Tuning the lattice parameter b of NiPtRu2 (P2/m) by pressure

This section finds the pressure at which the lattice parameter b of NiPtRu2 (P2/m) comes to 2.6827 Å, within 0.0020 Å, using calculations with PBE in GPAW. Calculations are available only at 0, 3, 6 and 12 GPa.

A first run at 0 GPa yields 2.6911 Å. So far the value is too high. It is known that pressure usually shortens the lattice parameters, and this points to 3 GPa as the next setting. The calculation there gives 2.6817 Å. This meets the target of 2.6827 Å within the tolerance, which ends the search. An interpolation between runs places exactly 2.6827 Å at about 2.68 GPa.